The goal is to find, among 11 crystals of three elements, a crystal whose refractive index is 2.05 to within 0.02. The refractive index was computed with r2SCAN in the unnamed code, candidate by candidate. These are the band gap values from earlier calculations, one per candidate:

| candidate | structure | band gap (eV) |
|---|---|---|
| LiLaO2 | P6_3/mmc | 3.58 |
| RbTaO3 | cubic perovskite | 2.52 |
| NaAlO2 | R-3m | 5.90 |
| Mg3ZnF8 | Immm | 6.40 |
| ZrHfO4 | I-4m2 | 4.64 |
| ZrGeO4 | I4_1/amd | 5.12 |
| Ge2SnN4 | Pm | 1.53 |
| Lu2Si2O7 | C2/m | 5.31 |
| TeSO6 | R-3 | 1.96 |
| NbAlO4 | P-1 | 3.19 |
| RbPbBr3 | Pnma | 3.22 |

Looking at earlier results for crystals of three elements, those with a larger band gap tend to have a lower refractive index. I used that to pick candidates.

The first calculation is for RbPbBr3. It gives 1.92.

Too low means going to a smaller band gap. For RbTaO3 (band gap 2.52 eV) the result is 2.27.

Going by a straight line through the last two results, the target sits at roughly 2.96 eV in band gap. Next is NbAlO4 (3.19 eV), the closest match left, at 2.04.

This crystal fits 2.05, which means the search is over after three runs.